We look for a band gap of 1.5 eV, within 0.1 eV, among 9 crystals that contain tin. Each candidate is calculated in turn with r2SCAN in the unnamed plane-wave code. We already have the mean atomic mass for all candidates, as listed here.

| candidate | mean atomic mass (u) |
|---|---|
| GeSn3O8 (Pmm2) | 46.40 |
| SnSe2 (I4_1/amd) | 92.22 |
| SnTe (wurtzite) | 123.16 |
| Sn3O (Cu3Au type) | 93.03 |
| Ti3SnO8 (Cmmm) | 32.53 |
| SnSeS (P3m1) | 76.58 |
| SnF3 (Fm-3m) | 43.93 |
| Sn2O (rutile) | 84.47 |
| SnSb2 (Pn-3m) | 120.74 |

Earlier results for crystals that contain tin show that those with a higher mean atomic mass mostly have a smaller band gap. This guides the choice of the next candidate. The first candidate is Ti3SnO8, with a band gap of 2.2 eV. Since the value lies above the target, we take GeSn3O8, whose mean atomic mass is higher at 46.40 u. Its result is 1.5 eV. Since this lies within the tolerance, the search ends with this crystal.